Y4AlPd4Bi (P4/m), transverse strain. Want −1.122 %, within 0.100 %. Will scan strain along [100] under uniaxial stress. PW91 calculations in SIESTA. Settings are limited to -3, -1.5, +1.5 and +3 %. Other values cannot be run.

First calculation at −1.5 % gives 0.533 %. +3 % is next, because a crystal that is stretched in one direction usually shrinks across it and the value so far is too high. It gives −1.078 %. Close enough to −1.122 %. Search done after two runs.